For RbLiSe (P4/nmm), the band gap should reach 1.71 eV, within 0.02 eV. The task is to find the thickness of a film with (100) faces at which this happens. Each run is an LDA calculation in VASP. Before these calculations, all structures were relaxed with PBEsol. The calculations can only be done at 6.8, 11.4, 16 and 20.5 Å.

A first run is made at 20.5 Å. It gives 2.03 eV. A value above the target at the end of the range leaves only one direction open. The run with 11.4 Å comes next and gives 1.94 eV.

The last change helped, but the target is still not met. The next setting, 6.8 Å, goes further in the same direction. It gives 1.72 eV. This value is close enough to 1.71 eV. No further runs are needed.